# Finding the right biaxial strain in the (001) plane for the volume per atom of Sr2ZrSnO6 (C2/m)

To find the biaxial strain in the (001) plane at which Sr2ZrSnO6 (C2/m) has a volume per atom of 13.630 Å³ (within 0.020 Å³), I did a series of rigid-ion Morse runs with LAMMPS 22 Jul 2025. We can run at -0.75, 0, +0.75 and +1.5 %, but not at anything in between or beyond those.

To begin with I did a run at 0 % and got 13.744 Å³. Because stretching a crystal usually gives it more volume, a value that is too high tells you which side of the range to search. I therefore went to -0.75 % and got 13.620 Å³. That falls within the tolerance, so no further runs were needed.